This section looks for the share of Sr replaced by Ba that brings the lattice parameter c of SrMnO3 (P6_3/mmc) to 9.2510 Å within 0.0080 Å. Each run is a SevenNet-l3i5 calculation in SevenNet. Runs can only be done at the following settings: 0, 25, 50, 75 and 100 %.

We start at 25 % and get 9.3335 Å.

Since the value is too high and one run gives no direction, we try 75 % next, which gives 9.4093 Å.

We moved away from the target, so the next run is at 0 %, on the other side. It gives 9.2545 Å.

This value is close enough to the target, and we stop after three runs.